The search covers 10 crystals of three elements, and ends when a candidate with a density of 6.77 g/cm³, within 0.20 g/cm³, is found. Each PBE+D3(BJ) calculation is done in VASP.

The table below gives the known mean atomic mass of every candidate.

| candidate | mean atomic mass (u) |
|---|---|
| CrMoO6 (Pm) | 30 |
| Sc2Bi2Se3 (R-3m) | 106 |
| CdSnO2 (I4mm) | 66 |
| VSbBr8 (P2) | 81 |
| CdIBr (P-4m2) | 106 |
| Hg2AsI (R3m) | 151 |
| BiSbTe4 (P-6m2) | 140 |
| Cu2ICl (P4mm) | 72 |
| WMo3Te8 (Pm) | 124 |
| TaGaCl8 (P2) | 53 |

Among crystals of three elements, a higher mean atomic mass has mostly gone with a higher density in earlier results. The search uses this to pick the next candidate.

TaGaCl8 is tried first and gives 3.19 g/cm³.

This is too low, so a crystal with a higher mean atomic mass is tried next: WMo3Te8, whose mean atomic mass is 124 u. It gives 8.48 g/cm³.

Too high, so VSbBr8 is chosen next for its lower mean atomic mass of 81 u. Its result is 4.41 g/cm³.

The result falls short of the target, so a crystal with a higher mean atomic mass is needed. Sc2Bi2Se3, with 106 u, gives 6.79 g/cm³.

This is the crystal that matches 6.77 g/cm³, so the search finishes here.